Matching a prescribed elastic constant C11 within a set of crystals that contain aluminium

Using VASP with PBE, elastic constant C11 is calculated candidate by candidate to find which of 11 crystals that contain aluminium reaches 130.07 GPa within 9.00 GPa.

Earlier calculations give the formation energy of each candidate, as listed below.

```
candidate	formation energy (eV/atom)
TiAl6W (P4/mmm)	-0.2824
Al2RhRu (P4/mmm)	-0.8866
Al2CuRh (P4/mmm)	-0.6433
LaYAlGaO6 (R3)	-2.9758
CdAl2O4 (spinel)	-2.4377
AlGaAg2Te4 (I-4)	-0.3235
La3AlC (Pm-3m)	-0.2187
Ga3AlAs4 (P-4m2)	-0.3786
Al2GaSbAs2 (P3m1)	-0.2982
AlGa3O6 (R3)	-2.1085
Al5AuS8 (F-43m)	-0.9168
```

The choice of candidates relies on a trend from earlier results for crystals that contain aluminium: a higher formation energy mostly goes with a lower elastic constant C11. First in line is Al2CuRh, with an elastic constant C11 of 207.30 GPa. Next is La3AlC, whose formation energy of -0.2187 eV/atom is higher. Its result is 105.37 GPa. A straight line through the last two results puts the target at a formation energy of about -0.3216 eV/atom. Closest among those left is AlGaAg2Te4 (-0.3235 eV/atom), which gives 56.80 GPa. Against expectation, AlGaAg2Te4 moves the result away from the target, so more than formation energy is at work. The search proceeds. Next is Ga3AlAs4, whose formation energy of -0.3786 eV/atom is lower. Its result is 124.65 GPa. With this, the crystal sought is found after four runs.